### Finding a crystal with a set maximum zone-centre phonon frequency without LO shift among crystals that contain indium

Our task is to find, among 12 crystals that contain indium, a crystal whose maximum zone-centre phonon frequency without LO shift is 437 cm⁻¹, within 20 cm⁻¹. Each candidate is calculated in turn with r2SCAN, using VASP 6.6.1. We start from values of mean nearest-neighbour distance that were already calculated for every candidate:

```
candidate	mean nearest-neighbour distance (Å)
InBSbN (P3m1)	1.9009
GaInSb2 (P3m1)	2.7101
Al2InP3 (I-4m2)	2.4041
Ga3InAs4 (Amm2)	2.4764
Y3Sc2InN6 (P-3m1)	2.3478
In3AsP2 (I-4m2)	2.5767
InBAsP (Pmn2_1)	2.1313
AlInAs2 (R3m)	2.4998
Ga3InAs4 (P-43m)	2.4882
In4AsP3 (Pmm2)	2.5672
AlIn2SbP2 (I-4m2)	2.5348
InCuTe2 (I-42d)	2.6454
```

To choose the next candidate, we use a trend seen in earlier results for crystals that contain indium: where the mean nearest-neighbour distance is larger, the maximum zone-centre phonon frequency without LO shift is mostly lower.

The search opens with In3AsP2. Its maximum zone-centre phonon frequency without LO shift is 321 cm⁻¹.

Since we are below the target, we choose a crystal with a smaller mean nearest-neighbour distance. Ga3InAs4 (Amm2), at 2.4764 Å, gives 256 cm⁻¹.

For Ga3InAs4 (Amm2), the result went the wrong way despite the rule of thumb. Clearly the mean nearest-neighbour distance does not decide everything, and the search goes on. Since we are below the target, we choose a crystal with a smaller mean nearest-neighbour distance. Y3Sc2InN6, at 2.3478 Å, gives 611 cm⁻¹.

Joining the last two results by a straight line, we expect the target at a mean nearest-neighbour distance near 2.4108 Å. The closest remaining candidate is Al2InP3 (2.4041 Å), which gives 440 cm⁻¹.

This is the crystal we were looking for, and the search ends here after four runs.